This section identifies which of 8 crystals of space group P3_121 has a band gap of 0.299 eV, within 0.070 eV. We calculated candidates one by one with r2SCAN+rVV10 in VASP. The table below lists the volume per atom of each candidate from earlier calculations.

```
candidate,volume per atom (Å³)
HgTe,31.15
Te,34.39
B2S3,17.71
HgO,16.09
S,24.69
B2O3,8.85
B2Se3,21.36
CdTe,30.95
```

We guided the choice by a trend seen in earlier results for crystals of space group P3_121. Those with a larger volume per atom mostly show a smaller band gap.

1. The first candidate is B2O3. Its band gap is 7.395 eV.
2. To lower the result, we chose Te, whose volume per atom is larger (34.39 Å³). This gives 0.289 eV.

The result lies within the tolerance. This crystal is the one sought for a target of 0.299 eV, found after two runs.